At which biaxial strain in the (0001) plane does the strain normal to the plane of Zn2Co3O8 (P6_3mc) come to −0.85 %, within 0.10 %? We answered this with PBEsol calculations in Quantum ESPRESSO 7.5. Only -1, -0.5, +0.5 and +1 % are available as settings for the runs.

The first run, at +0.5 %, gives −0.56 %. It is known that a crystal that is stretched in a plane usually gets thinner across it. The result so far was too high, so the next setting was +1 %. This gave −1.11 %. No setting met the tolerance. The target of −0.85 % lies between the results for +0.5 % and +1 %, which are neighbouring settings, but neither result is close enough. The closest is +1 %, with −1.11 %. A straight line between the two results reaches the target at about +0.76 %.